**Setting the lattice parameter a of InAgO2 (R-3m) by means of pressure**

The target is a lattice parameter a of 3.19 Å for InAgO2 (R-3m), with a tolerance of 0.01 Å. The setting varied is the pressure. Each run uses PBEsol in Quantum ESPRESSO 7.5. Calculations are available only at 0, 4, 8 and 16 GPa.

Run 1 is at 0 GPa and gives 3.27 Å. A result that is too high calls for a change of setting. The change is chosen because pressure usually shortens the lattice parameters. 8 GPa is taken next. It yields 3.19 Å. The target of 3.19 Å is reached within the tolerance. The search ends after two runs.